Finding the strain along [001] under uniaxial stress that gives Cd2SeS (P4/mmm) a desired volume per atom

At which strain along [001] under uniaxial stress does the volume per atom of Cd2SeS (P4/mmm) come to 20.986 Å³, within 0.010 Å³? We settle this by calculations with PBEsol in the unnamed code. Calculations are available only at the following settings: -1.6, -0.8, 0, +0.8 and +1.6 %.

Starting at +1.6 %, the result is 21.156 Å³. With the result too high, we can rely on a simple physical fact: stretching a crystal usually gives it more volume. The setting that this suggests next is 0 %, and it gives 20.987 Å³. The result lies within the tolerance of the target value, so no further runs are needed.